### Adjustment of shear strain between [100] and [001] to reach a target minimum direct gap in ZnGeP2 (I-42d)

The search concerns ZnGeP2 (I-42d) and asks which shear strain between [100] and [001] brings its minimum direct gap to 1.17 eV, within 0.01 eV. The answer is obtained from LDA calculations in VASP 6.6.1. Calculations are available only at 0, +1.12, +2.25 and +3.38 %.

The search begins at +3.38 %, where the result is 1.08 eV. A value that is too low at the very edge of the range leaves only one direction open. Accordingly, +2.25 % is tried next, with a result of 1.13 eV. A straight line through the last two runs reaches the target at about +1.3 %. The nearest available setting lies at +1.12 %, where the result is 1.17 eV. This is within the tolerance of the target, and the search ends here.